## Pressure as a control on the transverse speed of sound of Mg2FeH6 (Fm-3m)

Our target is a transverse speed of sound of 4.89 km/s for Mg2FeH6 (Fm-3m), within 0.02 km/s. We vary the pressure and calculate each setting with PBEsol in Quantum ESPRESSO. Runs are available at 0, 5, 10 and 20 GPa and at no other setting, so the answer must be one of these.

A first calculation at 10 GPa gives 5.02 km/s.

The result is above the target. To find the direction, we run at 5 GPa as well, and obtain 4.90 km/s.

The result matches 4.89 km/s within the tolerance, which ends the search.